Calculations with rigid-ion Morse in LAMMPS 22 Jul 2025 are used to find the strain along [001] under uniaxial stress at which SrSnO3 (cubic perovskite) has a uniaxial stress of 4.2 GPa, to within 0.5 GPa. Calculations are available for -2, -1, +1 and +2 % only.

The search is started at -2 %, which gives -5.5 GPa. So far the value is too low. +1 % is tried next, since more stretching needs more tensile stress. It gives 2.3 GPa. The target is estimated at about +1.7 % by a straight line through the last two points. A run at +2 %, the nearest available setting, gives 4.5 GPa. The target is thus met within the tolerance after three runs.

For reference, the runs are collected below in chronological order.

```
strain (%)  uniaxial stress (GPa)
-2                           -5.5
1                             2.3
2                             4.5
```